Biaxial strain in the (001) plane required for a target mean nearest-neighbour distance in MgCd2Se2S (Imm2)

Task: find the biaxial strain in the (001) plane at which the mean nearest-neighbour distance of MgCd2Se2S (Imm2) reaches 2.5485 Å, within 0.0010 Å. Calculations with PBE in VASP 6.6.1 answer this. The available settings are limited to -3.6, -2.4, -1.2 and 0 %. No other values can be run.

At 0 %, the result is 2.5551 Å. The value is too high. Since stretching a crystal usually moves its atoms apart, the next run uses -1.2 %, which gives 2.5487 Å. The result lies within the tolerance, and no further runs are needed.